To identify which of 13 single layers reaches an ionisation energy of 5.64 eV within 0.10 eV, the ionisation energy is calculated candidate by candidate with PBEsol+D3(BJ) as implemented in GPAW. The geometries used here had been obtained beforehand by relaxation with PBE+D3(BJ). For each candidate, the band gap obtained in earlier calculations is given in the table below.

```
candidate	band gap (eV)
GaCuBr4	0.3
AlBr3	4.0
SbPO4	4.3
BiSbSe3	0.7
SbBr3	2.4
SbAsI6	2.0
LiIO4	2.7
Bi2Se2S	1.0
CaCdCl4	4.0
Ga3Te2Se	1.5
GaIn3Se3S	1.6
BiSbS3	0.7
Bi2Sb4Te3Se6	0.8
```

For single layers, it is known from earlier results that the ionisation energy is mostly higher where the band gap is larger. This relation served as a guide in the search.

The search is begun with GaCuBr4, giving 4.78 eV.

The value is too low, and Ga3Te2Se, having a larger band gap of 1.5 eV, is therefore examined. It gives 5.15 eV.

A straight-line estimate through the latest two results gives a band gap of about 3.1 eV. Of the candidates not yet calculated, LiIO4 lies nearest, at 2.7 eV, and yields 8.42 eV.

From a straight line through the last two points, the target is expected near a band gap of 1.7 eV. Among those remaining, GaIn3Se3S (1.6 eV) is nearest, and its calculation gives 6.05 eV.

After four runs, the search was concluded without a match. A band gap between 1.5 eV and 1.6 eV is indicated for the sought crystal by the guiding rule and the data collected, but no untried candidate lies within that range. The nearest result was that of GaIn3Se3S, 6.05 eV.